## Dependence of the minimum direct gap of Ga2AsP (P3m1) on biaxial strain in the (0001) plane

At which biaxial strain in the (0001) plane does the minimum direct gap of Ga2AsP (P3m1) equal 0.666 eV, within 0.020 eV? PBE calculations in FLEUR MaX-R8.1 are used to answer this. The geometries were taken from earlier relaxations with PBEsol. Runs are available at 0, +0.8, +1.6 and +2.4 % and at no intermediate or further settings.

The run at 0 % is the first and gives 0.904 eV.

The first run used a setting at one end of the available range, and the result was too high. Only settings on one side are therefore left, and +1.6 % was run next. It gave 0.673 eV. The result is within the tolerance, which ends the search. In total, two runs were needed.